A search through crystals that contain oxygen for a given minimum direct gap

Calculations with RPBE in Quantum ESPRESSO, one candidate at a time, are used to find which of 9 crystals that contain oxygen has a minimum direct gap of 1.7 eV, allowing 0.2 eV. The crystal structures used here had previously been brought to equilibrium with PBE.

The table below lists the mean atomic mass of each candidate, which is already known.

```
candidate  structure  mean atomic mass (u)
SiO2        P4_12_12                  20.0
Sc2HfPbO6     Pmn2_1                  57.2
W2MoO9          Cmmm                  50.6
SiO2          P3_121                  20.0
Sc2GaInO6      P-6m2                  37.0
CrBi2O6        I-42m                  62.9
BaCaYAsO6      F-43m                  43.7
TaAlO4          P2/c                  45.3
WMoO6           Amm2                  47.0
```

Past results for crystals that contain oxygen suggest that a higher mean atomic mass mostly comes with a smaller minimum direct gap. The search leans on that tendency when picking candidates.

The first candidate is SiO2 (P4_12_12), and its minimum direct gap comes out at 5.7 eV.

Being too high, the result points towards a higher mean atomic mass, so W2MoO9 is tried next. Its mean atomic mass is 50.6 u, and it yields 1.1 eV.

Joining the last two results with a straight line points to a mean atomic mass of about 46.6 u. Among those still untried, WMoO6 (47.0 u) is nearest, and its result is 1.6 eV.

That is within the tolerance, so this crystal is the one the search was looking for, found after three runs.